The task is to find the thickness of a hydrogen-capped film with (110) faces at which SiGe (zinc blende) has a minimum direct gap of 1.836 eV, to within 0.060 eV. Calculations with HSEsol, performed in VASP 6.6.1, provide the answer. Before the present calculations, all structures were relaxed with r2SCAN. Runs are available at 3.9, 5.9, 7.9 and 9.8 Å and at no other settings.

A first calculation is made at 9.8 Å. The result is 1.652 eV.
An extreme setting was tried first. Its result falls short of the target, which leaves settings on one side only. Next: 7.9 Å, with 1.828 eV.
Since this is within the tolerance, the search is complete.